Setting the lattice parameter b of ZnCd3Se4 (Pm) through the pressure

Runs with PBEsol in VASP 6.6.1 are to find the pressure at which the lattice parameter b of ZnCd3Se4 (Pm) is 4.03 Å, within 0.01 Å. Runs are possible only at 0, 2, 4 and 8 GPa.

The first setting, 0 GPa, gives 4.21 Å. The result so far is too high, and pressure usually shortens the lattice parameters. 2 GPa is therefore next and gives 4.16 Å.

By a linear estimate the target lies at about 7.2 GPa. Next run at 8 GPa, the nearest setting: 4.03 Å. That meets the target of 4.03 Å within tolerance after three runs. Search complete.